Target: a density of 5.619 g/cm³ for LaScO3 (Pnma), within 0.005 g/cm³. The strain along [100] under uniaxial stress is varied. Runs use MACE-MPA-0 in MACE 0.3.16. Runs are available only at 0, +1.5, +3 and +4.5 %.

At 0 %, the first run gives 5.690 g/cm³. Current value: too high. It is known that stretching a crystal usually lowers its density. That points to +1.5 %, which gives 5.654 g/cm³. A straight line through the two latest runs meets the target at about +3.0 %. At +3 %, the nearest setting, the run gives 5.620 g/cm³. That is close enough to 5.619 g/cm³. Search done after three runs.

Runs, in the order made:

| strain (%) | density (g/cm³) |
|---|---|
| 0 | 5.690 |
| 1.5 | 5.654 |
| 3 | 5.620 |